The task is to find, among 8 crystals that contain oxygen, a crystal whose density is 5.8 g/cm³ within 0.1 g/cm³. Each candidate is calculated in turn with WC, using SIESTA.

For all candidates, the mean atomic mass is known in advance:

```
candidate  structure  mean atomic mass (u)
BaSrTi2O6       P4mm                  41.7
BaSrZr2O6      Fm-3m                  50.3
Sr2ZrO4       I4/mmm                  47.2
TaNbAl2O8         Cm                  38.0
NiO        rock salt                  37.3
Hf3GeO8         Immm                  61.3
ZrHfO4          Pban                  55.6
GaInBi2O6         R3                  69.8
```

The choice of candidate rests on a trend from earlier results for crystals that contain oxygen. Those with a higher mean atomic mass mostly show a higher density.

1. First comes BaSrTi2O6, whose density is 5.6 g/cm³.
2. This is too low, so the next candidate has a higher mean atomic mass: Sr2ZrO4, at 47.2 u. It gives 5.1 g/cm³.
3. Against the rule of thumb, Sr2ZrO4 moved the value away from the target. The mean atomic mass alone does not decide the outcome. Since the result is too low, I moved to a crystal with a higher mean atomic mass, namely ZrHfO4 (55.6 u), which gives 8.4 g/cm³.
4. Linear estimate for the mean atomic mass: about 49.0 u. The nearest remaining candidate, BaSrZr2O6 at 50.3 u, gives 5.8 g/cm³.

The search ends with BaSrZr2O6, whose value of 5.8 g/cm³ meets the target of 5.8 g/cm³.